# Effect of strain along [1-100] under uniaxial stress on the volume per atom of Li2TaNbO6 (R3)

This search finds the strain along [1-100] under uniaxial stress that brings the volume per atom of Li2TaNbO6 (R3) to 10.60 Å³, with a tolerance of 0.01 Å³. All runs were done with PET-OMAD-S in UPET. Only the settings 0, +0.8, +1.6 and +2.4 % can be used here, so any value in between has to be judged from these runs.

Starting at 0 %, we obtain 10.50 Å³. The current value is too low, and stretching a crystal usually gives it more volume. This points to +1.6 % as the next setting. The run gives 10.60 Å³. That result is close enough to the target, and the search ends.